# Adjusting biaxial strain in its plane to set the band gap of SiSnSe2S2 (single layer)

The aim is to find the biaxial strain in its plane at which the band gap of SiSnSe2S2 (single layer) equals 0.618 eV to within 0.007 eV. Calculations were performed with r2SCAN in VASP 6.6.1. The computed settings are restricted to 0, +1.5, +3 and +6 %.

The first run, at 0 %, gives 0.564 eV. An end setting was used first and its value is too low. Only one side is left to search, and +1.5 % comes next, with 0.601 eV. Moving on in the same direction to +6 % gives 0.730 eV. The target lies between the results at +1.5 % and +6 %, so the next run was made at +3 %, which gives 0.638 eV. The target of 0.618 eV lies between the results for the neighbouring settings +1.5 % and +3 %, but neither is within the tolerance. The closest is +1.5 %, with 0.601 eV. Linear interpolation between the two results reaches the target at about +2.2 %.